## Adjustment of strain along [111] under uniaxial stress toward a set phonon-limited electron mobility at 300 K for ZnS (zinc blende)

The target was a phonon-limited electron mobility at 300 K of 447.14 cm²/(V s) for ZnS (zinc blende), within 0.90 cm²/(V s), reached by varying the strain along [111] under uniaxial stress. The calculations used PBEsol in Quantum ESPRESSO 7.5. For the mobility, the bands were fitted to HSE06 in VASP, and the electron–phonon couplings come from a GGA in Quantum ESPRESSO. Runs were possible only at -1.5, -0.75, 0, +0.75 and +1.5 %.

At 0 %, the first run gave 460.26 cm²/(V s).

Since the result was too high and the direction was not yet known, a run at +1.5 % was added. It returned 447.33 cm²/(V s).

The tolerance was met at this point, and the search for 447.14 cm²/(V s) was complete.